To establish the share of In replaced by Ga that gives AlIn4As3P2 (Cm) a lattice parameter c of 5.902 Å (tolerance 0.020 Å), a series of PBEsol calculations was performed with VASP 6.6.1. Runs are available at 0, 25, 50, 75 and 100 % and at no other settings.

The first run was performed at 100 % and gave 5.569 Å. An extreme setting was used for the first run, and its value fell short of the target. The remaining candidates therefore all lay to one side of it. Moving to 75 % gave 5.664 Å. Since the step did not go far enough, the next point was taken beyond it, at 25 %, giving 5.813 Å. As the shift was in the right sense but too small, the search continued to 0 %, where the value was 5.911 Å. With this value inside the tolerance, the search was concluded.